Out of 14 carbon-doped crystals, we look for a crystal whose maximum gap near the Fermi level comes to 1.3 eV, allowing 0.1 eV. Its maximum gap near the Fermi level is computed candidate by candidate with PBEsol in the unnamed plane-wave code. The table below lists, for each candidate, the distance to the site's neighbours obtained in earlier calculations.

```
candidate    crystal structure                                                            defect  mean distance to neighbours (Å)
Si2Ge3SnN8                  Pm                                         C-doped, cell of 28 atoms                             1.89
Ge2SnN4                   Imma                                         C-doped, cell of 28 atoms                             2.07
Zn3P2                 P4_2/nmc                                         C-doped, cell of 40 atoms                             2.11
Sc6InN7                   C2/m                                         C-doped, cell of 28 atoms                             2.26
SrTiO3                  I4/mcm                                         C-doped, cell of 40 atoms                             2.06
ScAlN2                    C2/m                                         C-doped, cell of 48 atoms                             2.15
CdSiN2                  Pna2_1                                         C-doped, cell of 32 atoms                             1.84
ScAlIn3N5                  R3m                                         C-doped, cell of 30 atoms                             2.14
Ga3AlN4                   P3m1                                         C-doped, cell of 32 atoms                             1.96
Si5GeN8                     Pm                                         C-doped, cell of 42 atoms                             1.81
GaAlP2                  Pmc2_1                                         C-doped, cell of 32 atoms                             2.00
Ca3LiMgB3N6               R-3m                                         C-doped, cell of 28 atoms                             1.42
ScAl2GaN4                   Pm  C-doped, +3% biaxial strain in the (010) plane, cell of 32 atoms                             2.08
Ga3In4AsP6                  Cm                                         C-doped, cell of 28 atoms                             2.12
```

In earlier results for carbon-doped crystals, a larger distance to the site's neighbours has mostly been accompanied by a smaller maximum gap near the Fermi level. We use this trend to decide which of the candidates to examine.

Our first calculation is for C-doped SrTiO3, and it returns a maximum gap near the Fermi level of 0.7 eV. Since the value lies below the target, we turn to a crystal with a smaller distance to the site's neighbours, namely C-doped Si2Ge3SnN8 with 1.89 Å, and obtain 1.5 eV. A linear estimate from the last two results places the target at a distance to the site's neighbours of roughly 1.93 Å. Among those left, C-doped Ga3AlN4, with 1.96 Å, is nearest, and its result is 1.9 eV. The result for C-doped Ga3AlN4 moved away from the target, against the rule of thumb, so the distance to the site's neighbours is clearly not all that counts. The search continues nonetheless. Being above the target, the result points toward a larger distance to the site's neighbours, so we calculate C-doped GaAlP2 (2.00 Å) and find 1.3 eV. For C-doped GaAlP2 we obtain 1.3 eV, close enough to 1.3 eV, so the search is complete after four runs.